# Screening crystals that contain selenium for a given band gap

Among 9 crystals that contain selenium, I looked for one with a band gap of 1.882 eV (within 0.070 eV), calculating candidates one by one with WC in GPAW. Structural relaxation was carried out separately, with r2SCAN, prior to these calculations. Below, the candidates are listed with their mean atomic mass, known in advance.

```json
[
  {"candidate": "Mg3CdSeS3", "structure": "Amm2", "mean atomic mass (u)": 45.1},
  {"candidate": "MgCdHg2SeS3", "structure": "Pm", "mean atomic mass (u)": 89.1},
  {"candidate": "Cd3HgSe2S2", "structure": "P3m1", "mean atomic mass (u)": 95.0},
  {"candidate": "CdHgTeSe", "structure": "P222_1", "mean atomic mass (u)": 129.9},
  {"candidate": "NiSe", "structure": "R3m", "mean atomic mass (u)": 68.8},
  {"candidate": "NaAgSe", "structure": "I4/mmm", "mean atomic mass (u)": 69.9},
  {"candidate": "Al2Se2S", "structure": "Imm2", "mean atomic mass (u)": 48.8},
  {"candidate": "Hg3Te2Se", "structure": "Imm2", "mean atomic mass (u)": 156.0},
  {"candidate": "Tl3AsSe2S", "structure": "Cm", "mean atomic mass (u)": 125.4}
]
```

Earlier results for crystals that contain selenium show that those with a higher mean atomic mass mostly have a smaller band gap, and this is used to guide the choice of candidates.

Starting with MgCdHg2SeS3, the result is 0.254 eV.

The value is too low. Moving to a lower mean atomic mass, the next candidate was Mg3CdSeS3, with 45.1 u, and it gave 1.844 eV.

That matches the target of 1.882 eV, so this crystal is the one looked for.